## Screening crystals of the CsCl type for a target density

Among 10 crystals of the CsCl type, the one with a density of 7.681 g/cm³, within 0.300 g/cm³, was sought by calculating one candidate after another with vdW-DF-cx in VASP 6.6.1. For every candidate, the table below gives the mean atomic mass, which was known beforehand.

```
candidate  mean atomic mass (u)
TaRu                        141
SiSn                         73
MoSb                        109
TiAg                         78
AlRh                         65
NbRu                         97
AlFe                         41
RuSi                         65
TiMo                         72
TaMo                        138
```

The choice of candidates was guided by a trend seen earlier for crystals of the CsCl type: where the mean atomic mass is higher, the density is mostly higher as well.

The first calculation, for MoSb, gives a density of 10.109 g/cm³. Being too high, the result leads to TiAg, a candidate with a lower mean atomic mass of 78 u. Its calculation gives 7.633 g/cm³. This crystal meets the target within the tolerance and ends the search.